The question is at which pressure the lattice parameter b of Ba2LaTaO6 (Pmm2) reaches 8.0636 Å, within 0.0060 Å. I answer it with PBEsol calculations in SIESTA. I can run the calculations only at the following settings: 0, 2, 4 and 8 GPa.

Run 1 is at 0 GPa. It gives 7.9429 Å. 2 GPa is my second choice: the first run sat at one end of the available settings and returned a value that was too low, so the remaining options all lie on one side. The run with 2 GPa gives 7.9484 Å. The value moved toward the target without reaching it, so I continue to 8 GPa. It gives 8.0636 Å. The result lies within the tolerance. I end the search after three runs.